**Exercise: the lattice parameter a of TaC (rock salt) as a function of the share of Ta replaced by V**

Using UPET and PET-MAD-S 1.6, we search for the share of Ta replaced by V at which TaC (rock salt) reaches a lattice parameter a of 4.47 Å within 0.02 Å. Calculations are available only at the following settings: 0, 25, 50, 75 and 100 %.

A first calculation at 50 % returns 4.33 Å. So far the value is below the target. A second point at 25 % gives 4.40 Å. From a linear estimate based on the last two results, the target lies near 0 %. At 0 %, the closest setting, the result is 4.46 Å. Since this result is within the tolerance of the target, no further run is needed.